Question: which of the 10 crystals of space group Fm-3m that contain fluorine has an elastic constant C44 of 19 GPa, within 1 GPa? The elastic constant C44 is calculated with PBE in Quantum ESPRESSO, one candidate at a time.

For each candidate, the formation energy is already available from earlier calculations:

```
candidate  formation energy (eV/atom)
HfNiF6                          -3.01
RbKCa2F6                        -3.45
Na2LiAlF6                       -3.13
RbKMg2F6                        -3.26
K2LiAlF6                        -3.20
RbKCd2F6                        -2.43
Na2NiF6                         -2.10
Cs2GeF6                         -2.81
Cs2PbF6                         -2.42
Cs2SiF6                         -3.16
```

Among crystals of space group Fm-3m that contain fluorine, a higher formation energy has mostly gone with a lower elastic constant C44 in earlier results. The choice of candidate follows this trend.

Starting with RbKCd2F6, the elastic constant C44 comes out as 15 GPa. Too low. Next candidate, lower in formation energy: Cs2GeF6 (-2.81 eV/atom), with 6 GPa. With Cs2GeF6, the result moved away from the target. The rule of thumb fails here, so formation energy is not the only factor. The search continues. Since the last result is too low, the next candidate has a lower formation energy: K2LiAlF6, at -3.20 eV/atom, giving 40 GPa. A straight line through the last two results puts the target at a formation energy of about -2.96 eV/atom. Nearest among those left: HfNiF6 (-3.01 eV/atom), which gives 18 GPa. The target is 19 GPa, and this crystal meets it. Total: four runs.